# Target shear modulus: candidates from crystals of two elements

Aim: find among 11 crystals of two elements one whose shear modulus is 129.5 GPa, within 4.0 GPa. Candidates are run one by one with PBE in the unnamed code.

Values of mean nearest-neighbour distance already calculated for the candidates:

```
candidate	structure	mean nearest-neighbour distance (Å)
InPt3	Cu3Au type	2.863
ZrZn2	cubic Laves	2.765
GeC	R-3m	1.791
MoTe2	Pa-3	2.793
In2Te5	I4/m	2.890
LaS	rock salt	2.941
MnSi2	I4/mcm	2.410
Ga2S3	R-3c	2.415
RuSb2	Pnnm	2.652
LiMg	CsCl type	2.972
Ba3Sr	Fm-3m	4.293
```

As a guide: in earlier results for crystals of two elements, a larger mean nearest-neighbour distance usually came with a lower shear modulus.

The first candidate is ZrZn2, and its shear modulus comes out as 54.0 GPa. As the result is below the target, the next candidate should have a smaller mean nearest-neighbour distance. GeC, at 1.791 Å, comes out at 128.0 GPa. This crystal meets the target of 129.5 GPa, so no further candidates need checking.